Searching crystals that contain selenium for a given basal-plane lattice thermal conductivity at 300 K

Among 11 crystals that contain selenium, I looked for one with a basal-plane lattice thermal conductivity at 300 K of 10.7 W/(m K), give or take 0.4 W/(m K). Each candidate was calculated separately with PET-OMAD-S in UPET. Here is the Debye temperature for each candidate, taken from earlier calculations:

```
candidate	structure	elastic Debye temperature (K)
CsScSe2	R-3m	246.2
BPSe4	I-4	230.5
GeSe	R3m	252.9
Zn3CdSeS3	P3m1	286.1
Cd2HgSe3	P3m1	162.9
Bi2SeO2	I4/mmm	225.3
Zn3CdSe2S2	P3m1	266.8
YTlSe2	R-3m	203.0
Cd6Te3Se2S	P3m1	169.0
AlCd2AgSe4	I-42m	200.3
Zn5Te2Se3	R3m	240.0
```

The earlier results for crystals that contain selenium point to a trend: a higher Debye temperature mostly goes along with a higher basal-plane lattice thermal conductivity at 300 K. That's what guides the choice here.

I started with YTlSe2, which gives 1.3 W/(m K).

That's too low, so next is a crystal with a higher Debye temperature: Zn3CdSeS3, at 286.1 K. It gives 10.7 W/(m K).

It's within the tolerance, so this is the one. Total: two runs.